# Searching crystals of three elements for a target formation energy

The question here is which of 10 crystals of three elements has a formation energy of -0.1294 eV/atom, within 0.0300 eV/atom. We calculate the formation energy one candidate at a time, with PBEsol in Quantum ESPRESSO.

For reference, the candidates and their mean nearest-neighbour distances from earlier calculations are:

| candidate | structure | mean nearest-neighbour distance (Å) |
|---|---|---|
| Ge2SnTe3 | Immm | 2.962 |
| Al3As8P3 | P-6 | 2.361 |
| Li2Zn3Te4 | P-43m | 2.660 |
| TiTaCo6 | P-6m2 | 2.438 |
| Na6S5O | P3 | 2.264 |
| TiPdSi | P4/nmm | 2.569 |
| Ba2BeN2 | I4/mmm | 2.004 |
| Li6GaCu | P-6m2 | 2.690 |
| LaGaPb | P6_3/mmc | 2.939 |
| CdSiO3 | Cm | 1.796 |

For crystals of three elements, earlier calculations suggest that mean nearest-neighbour distance and formation energy tend to rise together. The choice of the next candidate follows this trend. For TiTaCo6, the first candidate, we get -0.2337 eV/atom. We need to go up, so we try Li2Zn3Te4, whose mean nearest-neighbour distance of 2.660 Å is larger. The calculation gives -0.5721 eV/atom. The rule of thumb did not hold for Li2Zn3Te4, whose result moved away from the target. So mean nearest-neighbour distance alone does not decide it. Since we fell short, the next choice is LaGaPb, with a larger mean nearest-neighbour distance of 2.939 Å. Its result is -0.4865 eV/atom. That is too low, so we move to a crystal with a larger mean nearest-neighbour distance: Ge2SnTe3, at 2.962 Å. It gives -0.1436 eV/atom. That matches -0.1294 eV/atom within the tolerance, so this crystal is the one, found after four runs.